This memo records a search among 9 crystals of the CsCl type for a maximum zone-centre phonon frequency without LO shift of 307 cm⁻¹ within 3 cm⁻¹, calculating one candidate at a time with MEAM in LAMMPS.

Candidate bulk moduli from earlier calculations are tabulated below.

| candidate | bulk modulus (GPa) |
|---|---|
| LiMg | 21 |
| YMg | 45 |
| AlNi | 159 |
| AlPt | 242 |
| MnCo | 177 |
| TiCo | 176 |
| AlCo | 163 |
| TiNi | 142 |
| FeCo | 215 |

For crystals of the CsCl type, earlier results show that those with a higher bulk modulus mostly have a higher maximum zone-centre phonon frequency without LO shift. The next candidate is chosen on this basis.

The search starts with AlCo, which gives 301 cm⁻¹. The result is below the target, so the next candidate has a higher bulk modulus: TiCo, at 176 GPa. It gives 307 cm⁻¹. The target of 307 cm⁻¹ is met by this crystal, and the search stops here.